PBEsol calculations in Quantum ESPRESSO are used to find the strain along [100] under uniaxial stress at which Hf5TiN6 (P4/mmm) has a volume per atom of 10.99 Å³, to within 0.01 Å³. Only the settings -2, -1, 0, +1 and +2 % are open for runs.

The first run, at 0 %, gives 11.09 Å³.

The last result is too high, and stretching a crystal usually gives it more volume. The next run therefore uses −2 % and gives 10.99 Å³. This meets the target within the tolerance, and no further runs are needed.